### Picking one of the point defects in crystals that contain tin by its change in volume per atom

The question was which of 12 point defects in crystals that contain tin had a change in volume per atom of 2.5 %, within 0.1 %. We calculated the change in volume per atom one candidate at a time, with PBE+D3(BJ) in VASP. Earlier calculations gave the distance to the site's neighbours of each candidate. The table lists them.

```
candidate   crystal structure                      defect  mean distance to neighbours (Å)
TiSn2Se4S2               P3m1                    12.5% Nb                             2.49
ZrTi2SnS8                C2/m                    12.5% Cl                             2.68
SnSe2               CdI2 type  Al-doped, cell of 27 atoms                             2.60
Sn5Se9S                  P3m1  Cl-doped, cell of 45 atoms                             2.81
Sn3SeS5                  P3m1                      20% Cl                             2.83
Sn3Se2S4                P-3m1                       25% I                             3.09
TiSnTe2S2                P3m1  Sb-doped, cell of 24 atoms                             2.61
HfSn4S10                P-3m1                      10% Sb                             3.05
HfSnSe4                  P2/m   S-doped, cell of 24 atoms                             2.59
Sn2Te2SeS                P3m1                      25% Bi                             2.93
ZrSn2Se5S                P3m1  Bi-doped, cell of 36 atoms                             2.83
Sn4Se5S3                   Cm                    12.5% Bi                             2.83
```

For point defects in crystals that contain tin, earlier data linked distance to the site's neighbours and change in volume per atom. A larger distance to the site's neighbours mostly came with a larger change in volume per atom. That guided which candidate we tried.

1. A first calculation on TiSn2Se4S2 with 12.5% Nb gave a change in volume per atom of −0.5 %.
2. That was too low. So a crystal with a larger distance to the site's neighbours came next: Cl-doped Sn5Se9S, with 2.81 Å. It gave 0.4 %.
3. This was too low. We picked HfSn4S10 with 10% Sb, with a larger distance to the site's neighbours of 3.05 Å. The result was 2.5 %.

This was the crystal we were looking for. The search stopped.